## Screening crystals that contain arsenic for a target longitudinal speed of sound

Among 12 crystals that contain arsenic, we look for a longitudinal speed of sound of 7.2 km/s, to within 0.2 km/s, running PET-OMAD-S in UPET for one candidate after another.

Known values of the mean nearest-neighbour distance, from earlier calculations, for each candidate:

```
candidate             mean nearest-neighbour distance (Å)
Ba2Mg4SbAs3 (Cm)                                   2.8338
Al4SbAsN2 (P-42m)                                  2.0979
HfMoAsC (P3m1)                                     2.3273
AlB3As2P2 (R3m)                                    2.0363
Pt2AsN3 (P2_1)                                     1.7505
Mg3Sb2As2P2 (Cmm2)                                 2.6372
Ga2In2Sb3As (R3m)                                  2.6433
TaNb5As6 (P-6m2)                                   2.6101
TaAs2 (C2/m)                                       2.5978
Zn2SnPbSb2As2 (Ama2)                               2.5495
Ga6SbAs2P3 (P3m1)                                  2.4012
B5As2P3 (R3m)                                      1.9723
```

The choice is guided by earlier results for crystals that contain arsenic: where the mean nearest-neighbour distance is larger, the longitudinal speed of sound is mostly lower. With Ga6SbAs2P3 as the starting point, the result is 4.8 km/s. That is too low, so a crystal with a smaller mean nearest-neighbour distance is next: B5As2P3, whose mean nearest-neighbour distance is 1.9723 Å. It gives 8.8 km/s. From the last two results, a straight line points to a mean nearest-neighbour distance near 2.1439 Å. Running Al4SbAsN2, at 2.0979 Å, gives 5.8 km/s. Drawing a straight line through the last two points suggests a mean nearest-neighbour distance of roughly 2.0393 Å, so AlB3As2P2 (2.0363 Å) is next. It gives 7.6 km/s. Search closed without a match. Based on the results so far and the rule guiding the search, the wanted crystal should have a mean nearest-neighbour distance between 2.0363 Å and 2.0979 Å, but no untried candidate falls in that range. The closest result was that of AlB3As2P2, at 7.6 km/s.